The aim was to find the pressure at which the effective hole mass of CsInO2 (P6_3/mmc) came to 1.08 mₑ, within 0.01 mₑ. The runs used r2SCAN in GPAW. The structures used here had first been relaxed with PBEsol. Only a fixed set of settings was available for the simulations: 0, 4, 8 and 16 GPa.

A first calculation at 0 GPa yielded 1.00 mₑ.

The first run had used the setting at one end of the range, and its value came out too low. That left only settings on one side, so the next run used 4 GPa, which gave 1.03 mₑ.

Fitting a straight line to the last two runs gave an estimate of about 10.7 GPa. The closest available setting was 8 GPa, and it yielded 1.08 mₑ.

That was close enough to 1.08 mₑ, and the search ended after three runs.